The question was which of 11 crystals of three elements had a minimum direct gap of 1.10 eV, within 0.08 eV. It was answered by LDA calculations in SIESTA 5.4.2, one candidate after another.

The table below lists the formation energy of the candidates, taken from earlier calculations.

```
candidate,structure,formation energy (eV/atom)
LiNbO3,Amm2,-2.861
Ta3NbO10,Pm,-3.203
NaNbO3,Amm2,-2.887
BaSiO3,cubic perovskite,-3.067
Al2SeS,R3m,-0.889
Mg3Te2Se,P3m1,-0.954
TiZnCl6,R-3,-1.613
Zn5Te4Se,Imm2,-0.300
SrZn2As2,P-3m1,-0.653
ZnCO3,R-3c,-1.873
ScAlO3,I4/mcm,-3.709
```

Among crystals of three elements, a higher formation energy mostly went with a smaller minimum direct gap in earlier results, and the search made use of this.

The search began with Ta3NbO10, whose minimum direct gap came out as 2.36 eV. The value exceeded the target, so the search moved to a higher formation energy, taking ZnCO3 (−1.873 eV/atom). It gave 4.79 eV. Against expectation from the formation energy, the result for ZnCO3 moved away from the target. The search continued with other candidates. Since the value was too high, Zn5Te4Se was calculated next, as its formation energy of −0.300 eV/atom was higher. The result was 1.11 eV. This was the crystal that had been looked for, and the search ended after three runs.